We now ask which of 12 crystals of four elements has an effective electron mass of 0.30 mₑ, within 0.05 mₑ, calculating the effective electron mass for one candidate at a time with PBEsol in VASP. Earlier calculations provide the band gap for each of the candidates, and we collect these values in the table that follows.

\begin{tabular}{lrr}
\hline
candidate & structure & band gap (eV) \\
\hline
Ba2LaTaO6 & R-3 & 3.623 \\
Li4Si2PN3 & Amm2 & 0.528 \\
LiPbBO4 & I-4 & 1.394 \\
HfGeSn2O8 & P-4m2 & 2.817 \\
TiSiSn2O8 & Cmm2 & 1.929 \\
Cs4GePb3Br12 & Im-3m & 1.148 \\
MgTi2GeO6 & R3 & 1.536 \\
Rb2LiInCl6 & P4/mmm & 1.151 \\
AlGa4In2N7 & Imm2 & 0.808 \\
LiGaSiO4 & C2/m & 3.537 \\
Mg3Cd3Te5Se & P3m1 & 0.706 \\
Sr2ZnTeO6 & C2/m & 1.677 \\
\hline
\end{tabular}

For crystals of four elements, earlier results suggest that the band gap and the effective electron mass tend to rise together: a larger band gap mostly comes with a larger effective electron mass. This helps us choose among the candidates.

1. Beginning with Sr2ZnTeO6, we find an effective electron mass of 0.38 mₑ.
2. As the last result is too high, we pick MgTi2GeO6, whose band gap of 1.536 eV is smaller, and find 2.23 mₑ.
3. Against the rule of thumb, the result for MgTi2GeO6 moved away from the target, so the band gap alone does not settle the matter. We proceed with the next step. Since the result is too high, Li4Si2PN3 comes next. Its band gap of 0.528 eV is smaller. The calculation gives 0.33 mₑ.

With this result inside the tolerance, we have found the crystal we were looking for.